# Exercise: adjusting the biaxial strain in the (0001) plane to set the band gap of WS2 (R3m)

We look for the biaxial strain in the (0001) plane that brings the band gap of WS2 (R3m) to 0.65 eV, with a tolerance of 0.02 eV, using LDA calculations in FLEUR MaX-R8.1. The geometries come from an earlier relaxation with rev-vdW-DF2. The set of available settings is limited to -2.4, -1.2, 0, +1.2 and +2.4 %.

We start at 0 %, which gives 0.94 eV.

This is too high. With only one run it is not clear which way to go, so a second run is made at +2.4 %. It gives 0.66 eV. This is within the tolerance, so the search stops here.